We look for a crystal among 9 crystals that contain oxygen with a refractive index of 1.73. A result within 0.02 counts. Each candidate is calculated on its own with r2SCAN+D4 in the unnamed plane-wave code. Before these calculations, the structures had been relaxed with a different method, r2SCAN.

We already have the minimum direct gap for each candidate from earlier calculations. Here they are.

```
candidate  structure  minimum direct gap (eV)
Lu2O3           C2/m                    4.386
Al2O3           C2/m                    5.880
BiBrO           Pnma                    3.307
Mg5Zn2O7        C2/m                    4.476
AlPO4            I-4                    6.500
Ga2O3           R-3c                    3.812
MgZnO2          P3m1                    3.002
AlAgO2          R-3m                    3.376
MgZn4O5         C2/m                    2.412
```

I used a trend from earlier results for crystals that contain oxygen. In these, a larger minimum direct gap mostly comes with a lower refractive index.

1. For BiBrO, the first candidate, we get 2.40.
2. That value is too high. We move to a larger minimum direct gap and take AlPO4, whose minimum direct gap is 6.500 eV. The result is 1.45.
3. We draw a straight line through the last two results. It meets the target at a minimum direct gap of about 5.559 eV. The nearest remaining crystal is Al2O3 (5.880 eV). Its result is 1.73.

That matches the target of 1.73 within the tolerance. The search ends with this crystal.